### Finding the biaxial strain in the plane normal to [001] that gives Be3As2 (P-3m1) the wanted volume per atom

The task here is to find the biaxial strain in the plane normal to [001] at which Be3As2 (P-3m1) has a volume per atom of 14.2 Å³, allowing 0.1 Å³ either way. The calculations use PBEsol in the unnamed code. The settings at which I am able to carry out runs are -1.44, 0, +0.97 and +3.37 %.

A run at 0 % comes first, and it yields 13.4 Å³.

My result is too low at this point. Since stretching a crystal usually gives it more volume, the next setting should be +0.97 %. It gives 13.6 Å³.

A linear estimate based on the last two runs gives about +3.88 %. Since +3.37 % is the nearest setting available, I run it and find 14.2 Å³.

That is close enough to the target of 14.2 Å³, and I stop after three runs.

To close, I list the runs described above in the table below, kept in the order in which I ran them.

| strain (%) | volume per atom (Å³) |
|---|---|
| 0 | 13.4 |
| 0.97 | 13.6 |
| 3.37 | 14.2 |